Which of the crystals that contain nitrogen has the band gap I want?

I had 12 crystals that contain nitrogen and wanted one with a band gap of 1.11 eV, give or take 0.10 eV. Using LDA+SOC in VASP, I calculated the band gap for one candidate after another. The atomic positions and cells had been relaxed with r2SCAN before I ran these calculations. For every candidate, the mean atomic mass is already known:

| candidate | structure | mean atomic mass (u) |
|---|---|---|
| YN | P6_3/mmc | 51.5 |
| Hf4CN2 | I-4m2 | 107.7 |
| HfCdN2 | P3m1 | 79.7 |
| HfCuN2 | P3m1 | 67.5 |
| Zr2Hf2CN2 | I-4m2 | 82.8 |
| MgHfN2 | P3m1 | 57.7 |
| Sr2SiGeN4 | I-4 | 41.5 |
| InN | wurtzite | 64.4 |
| Ge2N2O | Cmc2_1 | 37.9 |
| Ca2SiGeN4 | I-4 | 29.6 |
| Mo2N | P-31m | 68.6 |
| HfZnN2 | P3m1 | 68.0 |

To pick the next candidate, I leaned on a pattern seen in earlier results for crystals that contain nitrogen: where the mean atomic mass is higher, the band gap is mostly smaller.

I started with Sr2SiGeN4, which gives 3.35 eV. That is too high, so next comes a crystal with a higher mean atomic mass: HfCdN2, with 79.7 u. It gives 1.07 eV. That value is what I was looking for, so the search ends with this crystal.